# Which strain along [010] under uniaxial stress brings BiSCl (Pnma) to the wanted minimum direct gap

At which strain along [010] under uniaxial stress does BiSCl (Pnma) reach a minimum direct gap of 2.39 eV, within 0.01 eV? I worked this out with r2SCAN+rVV10 calculations in VASP 6.6.1. The crystal structures were relaxed with PBE+D3(BJ) before these calculations. The setup allows runs at -4.5, -3, -1.5 and 0 %, but not at any other setting.

First I tried -3 % and got 2.31 eV.
Since the value was too low and a single run gives no direction, I tried -1.5 % next and got 2.23 eV.
Drawing a straight line through the last two results puts the target near -4.5 %, so I went to the closest setting, -4.5 %, and got 2.39 eV.
That was close enough, so the search ended after three runs.